Using PBEsol0 in VASP, we calculate the band gap of 12 crystals that contain gallium one by one until we find a band gap of 1.1 eV within 0.1 eV. Each crystal structure was first relaxed with r2SCAN, and the calculations started from these geometries.

As a guide we use the mean atomic mass, known for all candidates and listed below.

| candidate | mean atomic mass (u) |
|---|---|
| GaIn3N4 (P3m1) | 59 |
| AlGaIn2As4 (Cm) | 78 |
| GaInAg2O4 (P-3m1) | 58 |
| AlGa2In3Sb6 (P31m) | 103 |
| Sc3Al3Ga2As8 (Cmm2) | 60 |
| YScGa4N6 (Cm) | 41 |
| GaIn5As6 (P-4m2) | 91 |
| Al2GaSb2As (Imm2) | 74 |
| GaInO3 (R-3) | 47 |
| Al3Ga3SbAs3P2 (P31m) | 58 |
| ScAl4Ga3N8 (Cm) | 30 |
| Al4Ga3InN8 (Cm) | 34 |

Earlier results for crystals that contain gallium show that those with a higher mean atomic mass mostly have a smaller band gap. We use this to decide which candidate to try next.

Starting with AlGaIn2As4, we find a band gap of 1.5 eV. That is too high, so the next candidate has a higher mean atomic mass: GaIn5As6, with 91 u. It gives 1.1 eV. This crystal matches the target of 1.1 eV, and the search ends after two runs.